# Which value of the biaxial strain in the (100) plane brings ZrGeO4 (I4_1/a) to the wanted in-plane stress

To see where the in-plane stress of ZrGeO4 (I4_1/a) comes to 3.27 GPa within 0.60 GPa, I varied the biaxial strain in the (100) plane and calculated each case with r2SCAN in the unnamed code. Any run I do has to be at one of -1.6, -0.8, +0.8 and +1.6 %, as no other settings are possible.

I started at −1.6 % and got −6.53 GPa. The last result was too low, and since more stretching needs more tensile stress, +0.8 % was the sensible next setting. That run gave 2.95 GPa. So +0.8 % is the answer, with 2.95 GPa. I needed two runs to get there.